We look among 13 chlorine-doped crystals for one with a change in volume per atom of 2.277 %, within 0.200 %. The change in volume per atom is calculated for one candidate at a time, with r2SCAN in VASP. The table lists the distance to the site's neighbours of each candidate, taken from earlier calculations.

```json
[
  {"candidate": "Te5Se", "crystal structure": "C2", "defect": "Cl-doped, cell of 36 atoms", "mean distance to neighbours (Å)": 2.822},
  {"candidate": "Ga4SnSb2Te", "crystal structure": "I-42m", "defect": "Cl-doped, cell of 32 atoms", "mean distance to neighbours (Å)": 2.805},
  {"candidate": "PdTe2", "crystal structure": "Pa-3", "defect": "Cl-doped, cell of 24 atoms", "mean distance to neighbours (Å)": 2.897},
  {"candidate": "BiSbO4", "crystal structure": "Cmmm", "defect": "Cl-doped, cell of 24 atoms", "mean distance to neighbours (Å)": 2.511},
  {"candidate": "PbSe2", "crystal structure": "I4/mcm", "defect": "Cl-doped, cell of 24 atoms", "mean distance to neighbours (Å)": 2.959},
  {"candidate": "HfWN2", "crystal structure": "P-6m2", "defect": "Cl-doped, cell of 36 atoms", "mean distance to neighbours (Å)": 2.371},
  {"candidate": "VTl3Se4", "crystal structure": "I-43m", "defect": "Cl-doped, cell of 32 atoms", "mean distance to neighbours (Å)": 2.262},
  {"candidate": "MnO", "crystal structure": "R-3m", "defect": "Cl-doped, cell of 28 atoms", "mean distance to neighbours (Å)": 2.489},
  {"candidate": "ScZrAgS4", "crystal structure": "Imma", "defect": "Cl-doped, cell of 28 atoms", "mean distance to neighbours (Å)": 2.763},
  {"candidate": "BN", "crystal structure": "zinc blende", "defect": "Cl-doped, cell of 32 atoms", "mean distance to neighbours (Å)": 1.993},
  {"candidate": "LiF", "crystal structure": "wurtzite", "defect": "Cl-doped, cell of 36 atoms", "mean distance to neighbours (Å)": 2.246},
  {"candidate": "VAg3Se3S", "crystal structure": "R3m", "defect": "Cl-doped, cell of 32 atoms", "mean distance to neighbours (Å)": 2.701},
  {"candidate": "LaTi2BiO6", "crystal structure": "R32", "defect": "Cl-doped, cell of 30 atoms", "mean distance to neighbours (Å)": 2.526}
]
```

The choice follows a trend from earlier results for chlorine-doped crystals: where the distance to the site's neighbours is larger, the change in volume per atom is mostly smaller.

First, Cl-doped ScZrAgS4: the change in volume per atom is 0.270 %. Since this is too low, a crystal with a smaller distance to the site's neighbours is taken next: Cl-doped LaTi2BiO6, with a distance to the site's neighbours of 2.526 Å, which gives 5.620 %. By a straight line through the last two points, the target lies near a distance to the site's neighbours of 2.674 Å. We take Cl-doped VAg3Se3S, with 2.701 Å, and obtain 2.146 %. This crystal matches the target of 2.277 %. No further candidates are needed.